Which of 14 crystals that contain lithium has a maximum zone-centre phonon frequency without LO shift of 252.6 cm⁻¹, within 20.0 cm⁻¹? Candidates were calculated one at a time with PET-MAD-S 1.6 in UPET.

Known values of the mean atomic mass for the candidates were as follows:

```
candidate,mean atomic mass (u)
LiLaGa3 (I-4m2),71.00
Li2WGeTe6 (R3),103.59
LiGePO4 (I-4),24.93
Li2AlAuN2 (Pmn2_1),44.31
Li2NbSbO6 (R-3),32.45
LiNbO3 (P2_1/c),29.57
LiIn2BiSe2 (I-4m2),100.58
NaLiV2O4 (P-3m1),24.48
Li2CuN (P3m1),22.86
LiMgHg (half-Heusler),77.28
LiAg4Sb2 (R-3m),97.42
LiAuSe (P6_3/mmc),94.29
Li4AuF5 (R-3m),31.97
Li2CdGe (Heusler),49.73
```

Among crystals that contain lithium, earlier results had shown that the maximum zone-centre phonon frequency without LO shift was mostly lower where the mean atomic mass was higher. The candidates were picked with this in mind.

1. The calculation for LiMgHg, taken first, gave 378.2 cm⁻¹.
2. Since the value exceeded the target, LiAuSe, with its higher mean atomic mass of 94.29 u, was taken next, giving 235.2 cm⁻¹.

This one fell within the tolerance and was taken as the result of the search for 252.6 cm⁻¹.